Choosing from crystals that contain molybdenum on the basis of density

The task is to find, among 10 crystals that contain molybdenum, one with a density of 8.4 g/cm³ to within 0.3 g/cm³. Candidates are calculated one by one with PBEsol in VASP. The candidates and their known mean atomic masses are listed here.

| candidate | mean atomic mass (u) |
|---|---|
| AlMo3C2 (P6_3/mmc) | 56.5 |
| TaMoC2 (P-3m1) | 75.2 |
| GaMo3 (Pm-3n) | 89.4 |
| Ta5Mo3N8 (Amm2) | 81.5 |
| MoSnTe2S2 (Imm2) | 89.0 |
| Zr2HfMoC4 (Cm) | 63.1 |
| NbWMo2 (Heusler) | 117.2 |
| Pd3Mo (I4/mmm) | 103.8 |
| WMoSi4 (P2) | 65.4 |
| BaMoP2O8 (C2/m) | 35.3 |

For crystals that contain molybdenum, earlier calculations indicate that the density is mostly higher where the mean atomic mass is higher. The selection of candidates follows this trend.

The search begins with BaMoP2O8, which gives 4.1 g/cm³. With the result below the target, WMoSi4 follows, having a mean atomic mass of 65.4 u, which is higher. Its result is 8.2 g/cm³. With the target of 8.4 g/cm³ met within the tolerance, the search ends here, after two runs, with this crystal.